# Finding a crystal with a set density among crystals of space group Pmm2

This section searches 10 crystals of space group Pmm2 for a density of 5.4 g/cm³, within 0.1 g/cm³. Each candidate is calculated in turn with PBE+D3(BJ) in GPAW 26.7.0. For every candidate, the mean atomic mass is already known. It is given in the table below.

<table>
<tr><th>candidate</th><th>mean atomic mass (u)</th></tr>
<tr><td>ZrGe2SnSe8</td><td>82.2</td></tr>
<tr><td>MgSnO2</td><td>43.8</td></tr>
<tr><td>Re3SnSe4S4</td><td>93.5</td></tr>
<tr><td>HfVW2S8</td><td>71.1</td></tr>
<tr><td>NbSnSe2S2</td><td>72.3</td></tr>
<tr><td>Sr2ZrGeO6</td><td>43.5</td></tr>
<tr><td>ReWMo2Se8</td><td>99.5</td></tr>
<tr><td>HfTiBr2N2</td><td>69.0</td></tr>
<tr><td>ZrTiN2Cl2</td><td>39.7</td></tr>
<tr><td>V2WMoS8</td><td>53.2</td></tr>
</table>

Within crystals of space group Pmm2, the density is mostly higher where the mean atomic mass is higher. This rule from earlier results directs the search.

The first candidate is ZrGe2SnSe8. Its density comes out as 5.7 g/cm³. This is above the target. The next crystal is NbSnSe2S2, whose mean atomic mass of 72.3 u is lower. It gives 5.5 g/cm³. The result matches the target of 5.4 g/cm³ within the tolerance. The search ends with this crystal.